At which biaxial strain in the (100) plane does the strain normal to the plane of CdSn2Pb3S6 (Cmmm) come to 0.21 %, within 0.04 %? We answered this with r2SCAN calculations in VASP. Only -1.5, -0.75, +0.75 and +1.5 % are available as settings for the runs.

At +0.75 %, the result is -0.22 %. It is known that a crystal that is stretched in a plane usually gets thinner across it. The result so far was too low, so the next setting was -1.5 %. This gave 0.45 %.

From a straight line through the last two results, the target lies at about -0.69 %. At -0.75 %, the closest setting, the value is 0.22 %. The target was 0.21 %, and this result is within the tolerance. The search ended after three runs.